This search looks for the biaxial strain in its plane at which CdGeI6 (single layer) has a minimum direct gap of 0.442 eV, within 0.004 eV. Each run uses PBEsol in GPAW. Runs are available only at -0.8, 0, +0.8 and +1.6 %.

The first run, at 0 %, gives 0.415 eV. The result is too low. To learn the direction, a second run is made at +0.8 %. It gives 0.445 eV. No further runs are needed. The tolerance is met. Between the runs, interpolation gives about +0.720 % for exactly 0.442 eV.